We determine the share of Zn replaced by Cd at which the volume per atom of MgZn2O3 (Cm) reaches 14.8 Å³ to within 0.2 Å³, using PBE calculations in VASP 6.6.1. Runs are available exclusively at 0, 25, 50, 75 and 100 %, and no intermediate settings were examined.

The first calculation, at 100 %, gives 15.3 Å³. With the extreme setting yielding an excessive value in the first run, the remaining candidates all lie on a single side. The subsequent calculation at 50 % returns 13.7 Å³. A linear estimate from the two latest runs gives approximately 84 %. Running at the nearest available setting, 75 %, yields 14.5 Å³. No admissible setting is found: 75 % and 100 % are neighbouring settings whose results bracket 14.8 Å³, but neither lies within the tolerance. The nearest result, 14.5 Å³, is obtained with 75 %, and a straight line between the two results reaches the target at about 84 %.